The question is which share of Cd replaced by Zn brings the density of states near the Fermi level of MnCdTe2 (P312) to 0.50 states/eV per atom within 0.01 states/eV per atom. I calculate this with PBE in VASP. The available settings are 0, 33.3, 66.7 and 100 %, and I have no runs between them.

My first run is at 66.7 % and yields 0.47 states/eV per atom. This is below the target, and one run does not show which way to move. A second run at 100 % gives 0.50 states/eV per atom. It meets the target of 0.50 states/eV per atom within the tolerance, so I made no further runs.